Screening films with (10-11) faces that contain aluminium for a target surface energy

The target is a surface energy of 0.851 J/m², within 0.010 J/m², among 10 films with (10-11) faces that contain aluminium. The surface energy is obtained for one candidate at a time from MACE-MPA-0 calculations in MACE 0.3.16.

The mean nearest-neighbour distance of each candidate is known from earlier calculations and is listed below.

<table>
<tr><th>candidate</th><th>crystal structure</th><th>film</th><th>mean nearest-neighbour distance (Å)</th></tr>
<tr><td>AlAg(10-11)</td><td>R-3m</td><td>10.2 Å</td><td>2.71</td></tr>
<tr><td>Al(10-11)</td><td>P6_3/mmc</td><td>7.8 Å</td><td>2.81</td></tr>
<tr><td>Al3Cu2(10-11)</td><td>R-3m</td><td>7.3 Å</td><td>2.53</td></tr>
<tr><td>Al4Ag(10-11)</td><td>R-3m</td><td>10.0 Å</td><td>2.72</td></tr>
<tr><td>Al2O3(10-11)</td><td>R-3c</td><td>6.0 Å</td><td>1.82</td></tr>
<tr><td>AlGaO3(10-11)</td><td>R-3</td><td>4.1 Å</td><td>1.85</td></tr>
<tr><td>AlGa8Ni6(10-11)</td><td>R-3</td><td>11.1 Å</td><td>2.41</td></tr>
<tr><td>AlCu(10-11)</td><td>R-3m</td><td>9.6 Å</td><td>2.48</td></tr>
<tr><td>Al4Ni(10-11)</td><td>R-3m</td><td>7.3 Å</td><td>2.49</td></tr>
<tr><td>AlAg4(10-11)</td><td>R-3m</td><td>10.0 Å</td><td>2.78</td></tr>
</table>

Within films with (10-11) faces that contain aluminium, earlier results show a lower surface energy mostly accompanying a larger mean nearest-neighbour distance, which guides the selection.

The first candidate is AlGaO3(10-11), whose surface energy comes out as 1.164 J/m². The result lies above the target. Moving to a larger mean nearest-neighbour distance, the next candidate is AlGa8Ni6(10-11), at 2.41 Å, and it gives 1.384 J/m². The result for AlGa8Ni6(10-11) moved away from the target, contrary to the rule of thumb, so the mean nearest-neighbour distance is evidently not the only factor. The search continues. As the value exceeds the target, the next candidate is chosen with a larger mean nearest-neighbour distance. This is Al(10-11) (2.81 Å), which yields 0.850 J/m². This crystal is the one looked for, and no further candidates need to be examined.